Which pressure gives Sb2O5 (P2_1/c) a minimum direct gap of 0.461 eV, within 0.010 eV? We address this with vdW-DF2 calculations in SIESTA. The crystal structures were relaxed beforehand with r2SCAN. Calculations are available only at 0, 2.5, 5 and 10 GPa.

The first run, at 5 GPa, gives 0.532 eV.

The first value is too high. To learn which way to move, we run at 0 GPa. This gives 0.391 eV.

A linear estimate places the target near 2.5 GPa. The closest available setting is 2.5 GPa. The run gives 0.462 eV.

The search is complete after three runs, as this result lies within the tolerance.

The runs described above are collected below in the order performed.

| pressure (GPa) | minimum direct gap (eV) |
|---|---|
| 5 | 0.532 |
| 0 | 0.391 |
| 2.5 | 0.462 |